The task was to find, among 12 crystals that contain nitrogen, one whose effective hole mass was 0.26 mₑ within 0.02 mₑ. Candidates were calculated one at a time with AM05 in VASP 6.6.1.

Values of band gap for all candidates were already available from earlier calculations:

\begin{tabular}{lrr}
\hline
candidate & structure & band gap (eV) \\
\hline
YAl4BN6 & P3m1 & 2.091 \\
GaB2PN2 & I-4m2 & 0.784 \\
Al4GaBN6 & P3m1 & 3.589 \\
YScAl2N4 & P4/mmm & 0.357 \\
Be2SiSnN4 & Ama2 & 2.226 \\
CaCN2 & R-3m & 3.682 \\
ScAl2GaN4 & P4/mmm & 0.672 \\
AlGa2N3 & P3m1 & 2.393 \\
Y3GaN4 & P-43m & 0.415 \\
AlB2PN2 & I-4m2 & 0.830 \\
Y2Ga3N5 & R-3m & 1.232 \\
AlGaIn2N4 & Cm & 0.595 \\
\hline
\end{tabular}

In earlier results for crystals that contain nitrogen, the effective hole mass was mostly larger when the band gap was larger. The candidates were chosen with this in mind. We started with ScAl2GaN4, which gave 0.30 mₑ. Since the result was too high, we chose Y3GaN4, with a smaller band gap of 0.415 eV. It gave 1.43 mₑ. Contrary to the rule of thumb, Y3GaN4 took the result further from the target. The band gap alone did not decide the outcome, and we continued. Since the result was too high, we chose YScAl2N4, with a smaller band gap of 0.357 eV. It gave 0.27 mₑ. This was the crystal being looked for, and the search ended there.